## Finding the biaxial strain in the (0001) plane at which Cu (hcp) has the desired density

To find the biaxial strain in the (0001) plane at which Cu (hcp) has a density of 9.128 g/cm³ (within 0.020 g/cm³), I ran MEAM calculations in LAMMPS. Runs are restricted to the following settings: -1.6, -0.8, 0, +0.8 and +1.6 %.

I started at 0 %, which gives 8.938 g/cm³. So far the value is too low. The next setting follows from the fact that stretching a crystal usually lowers its density, which points to -1.6 %. Its result is 9.139 g/cm³. The value is acceptably close to 9.128 g/cm³, so no further runs are needed. An interpolation between the runs puts the exact value of 9.128 g/cm³ at roughly -1.512 %.